The goal here is to find, among 10 germanium-doped crystals, a crystal with a maximum gap near the Fermi level of 1.042 eV, within 0.030 eV. Each candidate is calculated separately with PBE+D3(BJ) in GPAW.

We start from the distance to the site's neighbours of each candidate, which earlier calculations have already provided:

| candidate | crystal structure | defect | mean distance to neighbours (Å) |
|---|---|---|---|
| AlAsSe2S2 | P-4 | Ge-doped, cell of 24 atoms | 2.32 |
| Ga3Te2Se | C2/m | Ge-doped, cell of 36 atoms | 2.62 |
| PbBi2Sb2Te7 | P3m1 | Ge-doped, cell of 36 atoms | 3.06 |
| GaAlP2 | R3m | Ge-doped, +4.5% biaxial strain in the (0001) plane, cell of 28 atoms | 2.48 |
| Bi2Sb2Te5S | Cm | Ge-doped, cell of 30 atoms | 2.98 |
| GaS | P6_3/mmc | Ge-doped, −2.25% biaxial strain in the (0001) plane, cell of 32 atoms | 2.42 |
| Al2AsP | P-4m2 | Ge-doped, cell of 32 atoms | 2.44 |
| SbAsF6 | Pm | Ge-doped, cell of 32 atoms | 1.81 |
| Al4Se3S | P3m1 | Ge-doped, cell of 32 atoms | 2.50 |
| GaSe | R3m | Ge-doped, cell of 28 atoms | 2.56 |

We can narrow the search with a trend seen in earlier results for germanium-doped crystals: those with a larger distance to the site's neighbours mostly have a smaller maximum gap near the Fermi level.

A first calculation for Ge-doped Ga3Te2Se gives 0.475 eV.

The value falls short of the target, so we go to a smaller distance to the site's neighbours. For Ge-doped AlAsSe2S2 (distance to the site's neighbours 2.32 Å), the result is 1.060 eV.

That is close enough to 1.042 eV, and the search among the crystals is complete.